**Using the biaxial strain in its plane to reach a target electron affinity for BiSbTeSe2 (single layer)**

The task: find the biaxial strain in its plane at which BiSbTeSe2 (single layer) has an electron affinity of 4.96 eV, give or take 0.03 eV. Calculations with SCAN, run in GPAW 26.7.0, will answer it. One detail to keep in mind is that the crystal structures were relaxed with r2SCAN before these calculations were made. Before you choose, check which settings are available. The calculations exist only for -2, -1, 0, +1 and +2 %.

Our first try is at 0 %, and it gives 4.88 eV. Too low so far. One run is not enough to tell the direction, so the next calculation is at +2 %, giving 5.13 eV.

From the last two runs, a linear estimate puts the target at roughly +0.6 %. We take +1 %, the nearest available setting, and obtain 5.01 eV. Neighbouring settings 0 % and +1 % bracket the target of 4.96 eV, yet neither comes within the tolerance, so no setting works here. Of the two, +1 % comes closest, giving 5.01 eV. Drawing a straight line between the two results, we would reach the target at about +0.6 %.